Dependence of the band gap of AlInAsP (R3m) on biaxial strain in the (0001) plane

The task is to locate the biaxial strain in the (0001) plane for which the band gap of AlInAsP (R3m) equals 1.50 eV, with a tolerance of 0.02 eV. All runs use HLE17 in VASP. For the relaxation of the structures, which was done first, r2SCAN was used. Because the runs were restricted to 0, +1, +2 and +3 %, intermediate settings are not considered here.

A first calculation is made at 0 % and gives 1.57 eV. Because the opening run at the extreme end of the range already produced a value above the target, the search could move in one direction only. At +1 % the result was 1.49 eV. The result is close enough to the target value of 1.50 eV, so the search ends after two runs.